## Screening crystals that contain lanthanum for a target minimum direct gap

Which of these 8 crystals that contain lanthanum has a minimum direct gap of 4.452 eV, within 0.060 eV? The minimum direct gap is calculated with PBE+D3(BJ) in GPAW, one candidate at a time. The formation energy of each candidate comes from earlier calculations and is collected in the following table.

| candidate | formation energy (eV/atom) |
|---|---|
| LaAlTe3 (P3m1) | −0.8275 |
| LaInTe3 (P3m1) | −0.8250 |
| LaLuO3 (P3m1) | −3.4497 |
| La2HSe2I (Pmm2) | −1.6583 |
| LaVAs2Cl2 (Pm) | −0.8712 |
| LaGaTe3 (P3m1) | −0.7966 |
| LaNbBr2N2 (Pmm2) | −1.3615 |
| LaTaCl8 (P2) | −1.8057 |

Among crystals that contain lanthanum, a higher formation energy has mostly gone with a smaller minimum direct gap in earlier results. That is a useful guide for picking the next candidate.

1. A first calculation for La2HSe2I yields a minimum direct gap of 0.554 eV.
2. To bring the value up, a crystal with a lower formation energy is needed. LaLuO3, with a formation energy of −3.4497 eV/atom, gives 4.441 eV.

This crystal is within the tolerance, and the search is complete.